Effect of biaxial strain in the (001) plane on the maximum zone-centre phonon frequency without LO shift of BAs (zinc blende)

Sought here is the biaxial strain in the (001) plane at which BAs (zinc blende) attains a maximum zone-centre phonon frequency without LO shift of 703.8 cm⁻¹, within 1.0 cm⁻¹, as calculated with PET-OMat-S in UPET. Calculations can only be run at -2.4, -1.6, -0.8 and 0 %.

A first run at 0 % results in 685.5 cm⁻¹. Because the opening run already used the outermost setting and came out too low, the search could move in one direction only. The next run used -0.8 %, with the result 695.5 cm⁻¹. According to a straight line through the last two runs, about -1.46 % should meet the target. The run at -1.6 %, the closest setting, gives 703.2 cm⁻¹. That is close enough to 703.8 cm⁻¹, so the search stops after three runs.

In the table that follows, each run is given in the order in which it was performed.

```json
[
  {"strain (%)": 0, "max. phonon at Γ, no LO shift (cm⁻¹)": 685.5},
  {"strain (%)": -0.8, "max. phonon at Γ, no LO shift (cm⁻¹)": 695.5},
  {"strain (%)": -1.6, "max. phonon at Γ, no LO shift (cm⁻¹)": 703.2}
]
```